The aim is to find the biaxial strain in the (0001) plane at which Al2PN (P3m1) has an in-plane stress of -1.7 GPa, to within 0.2 GPa. The runs use LDA in CP2K. We can only run the calculations at -1, -0.5, +0.5 and +1 %.

The search opens with a run at +0.5 %, which gives 1.1 GPa. Our value is too high, and more stretching needs more tensile stress. The search therefore moves to -0.5 %, where we get -1.2 GPa.

The value moved toward the target without reaching it, so we continue to -1 % and get -2.4 GPa. No setting meets the tolerance. The target -1.7 GPa falls between -1 % and -0.5 %, two neighbouring settings, and the closer of the two is -0.5 % at -1.2 GPa. Interpolating linearly between them gives about -0.71 %.